This study addressed the pressure required for a lattice parameter c of 3.339 Å in Ti6GaBSb (P-6), within 0.006 Å. The lattice parameter c was calculated with PBE using VASP. Only the settings 0, 4, 8, 12 and 16 GPa were available for the calculations.

A first calculation was performed at 0 GPa and yielded 3.412 Å. It is known that pressure usually shortens the lattice parameters. As the current value was too high, 8 GPa was tried next and yielded 3.339 Å. With this value within the tolerance, the search ended.